This search varies the strain along [1-100] under uniaxial stress for AlGa3InSb5 (R3m). The target is a volume per atom of 30.24 Å³, give or take 0.04 Å³. The calculations use r2SCAN in VASP. We can run at -1.5, 0, +1.5 and +3 %. No other settings are possible.

We start at +3 %. The result is 30.72 Å³.

The value so far is too high. We know that stretching a crystal usually gives it more volume. This points to +1.5 % as the next setting. It gives 30.47 Å³.

Drawing a straight line through the last two results gives about +0.1 %. The nearest setting we can use is 0 %. There the value is 30.23 Å³.

The result lies within the tolerance. No further runs are needed.

The following table collects every run, in order of execution.

```
strain (%)  volume per atom (Å³)
3                          30.72
1.5                        30.47
0                          30.23
```